### How the biaxial strain in the (001) plane must be set to reach the wanted phonon-limited hole mobility at 300 K normal to the strained plane in CdTe (zinc blende)

Problem: at which biaxial strain in the (001) plane does the phonon-limited hole mobility at 300 K normal to the strained plane of CdTe (zinc blende) reach 109 cm²/(V s), to within 2 cm²/(V s)? This is answered by calculations with PBEsol in Quantum ESPRESSO 7.5. The mobility also draws on other calculations: HSE06 bands from VASP, and GGA electron–phonon couplings from Quantum ESPRESSO. Only -0.5, 0, +0.5 and +1 % may be used as settings for the runs.

At 0 % the result is 101 cm²/(V s). This is too low, and one run does not show which way to go, so a second run is made at +0.5 %. It gives 110 cm²/(V s). That lies within the tolerance, and the search is complete after two runs. Exactly 109 cm²/(V s) corresponds, by interpolation, to about +0.444 %.